The task is to find the biaxial strain in the (110) plane at which NaLaSn2O6 (I-42m) has a minimum direct gap of 1.697 eV, to within 0.030 eV. The calculations use PBE+D3 in SIESTA. Keep in mind that the structures were not relaxed with the same method: the relaxation was done with PBEsol. Keep in mind that runs are possible only at -2, -1, 0, +1 and +2 %.

At +2 %, the starting point, the result is 1.520 eV.
With the first run at one end of the range giving too low a value, the search can only continue toward the other end. The next step is +1 %, which yields 1.682 eV.
Since this lies within the tolerance, we stop here.